Calculations with PBE+D4 in CP2K are carried out at several values of the biaxial strain in the (0001) plane until the density of ZnCd5Se3S3 (P3m1) lies within 0.006 g/cm³ of 5.057 g/cm³. The settings open to calculation are restricted to -1, -0.5, 0, +0.5 and +1 %.

The search begins at 0 %, which gives 5.074 g/cm³.

The value so far is too high. Since stretching a crystal usually lowers its density, the next setting is +0.5 %, which gives 5.045 g/cm³.

No available setting meets the target. Settings 0 % and +0.5 % are adjacent and bracket 5.057 g/cm³, yet both miss it by more than the tolerance. The nearer result, 5.045 g/cm³, comes from +0.5 %, and a straight line between the two results crosses the target at roughly +0.29 %.